## Screening crystals of space group Pm for a given formation energy

My goal was to find, among 12 crystals of space group Pm, one whose formation energy comes to −0.207 eV/atom within 0.050 eV/atom. I ran PBEsol calculations in Quantum ESPRESSO for one candidate at a time.

Here are the candidates with their mean atomic mass, which I had beforehand:

```
candidate	mean atomic mass (u)
Mg2Zn3Cd3O8	44.4
Fe3CoSe2S2	56.1
Zn2Cd4Se3S3	76.1
Zr2PdPtSi4	74.5
GaIn7Sb2As6	97.9
KCuH2O2	22.8
ZnCd3Te2Se2	102.0
Zn4Se3S	66.3
YScAl2N4	30.5
YAl3Ga3InN8	37.9
Ba2Sc4ZrNbO12	41.5
AlGa7Sb3As5	78.4
```

For crystals of space group Pm, previous results suggest that a higher mean atomic mass tends to mean a higher formation energy, and I picked candidates accordingly.

First up was Zn4Se3S, at −0.694 eV/atom. As the last result was too low, the search moved to a higher mean atomic mass and took AlGa7Sb3As5 (78.4 u), giving −0.229 eV/atom. That makes this the crystal I was after, matching −0.207 eV/atom closely enough.